Out of 15 crystals of space group P6/mmm, we wanted the one whose basal-plane Drude plasma energy is 6.781 eV, give or take 0.200 eV. Each candidate was calculated in turn with PBE, using VASP.

Earlier calculations give the Fermi velocity for every candidate, listed here:

| candidate | mean Fermi velocity (×10⁵ m/s) |
|---|---|
| TaC2 | 7.682 |
| BaAu2 | 7.070 |
| TaAl2 | 3.944 |
| BaRu2 | 3.432 |
| TaB2 | 8.604 |
| VB2 | 4.813 |
| HfC2 | 8.888 |
| TaGa2 | 4.442 |
| AlP2 | 11.299 |
| TlBi2 | 10.180 |
| MoB2 | 6.382 |
| LaGa2 | 4.766 |
| TiGa2 | 2.658 |
| ZrAl2 | 6.195 |
| CrB2 | 2.962 |

The choice is guided by earlier results for crystals of space group P6/mmm: in those, a higher Fermi velocity mostly came with a higher basal-plane Drude plasma energy. Starting with BaRu2, the calculated basal-plane Drude plasma energy is 4.625 eV. Too low, so the next choice is a crystal whose Fermi velocity is higher. That is ZrAl2, at 6.195 ×10⁵ m/s, and it comes out at 3.710 eV. The rule of thumb did not hold for ZrAl2, whose value moved away from the target. The Fermi velocity is only part of the picture, and the search goes on. Since the value falls short, the next candidate is TlBi2, whose Fermi velocity of 10.180 ×10⁵ m/s is higher. The result is 6.720 eV. This is close enough to the target of 6.781 eV, so the search ends here, after three runs.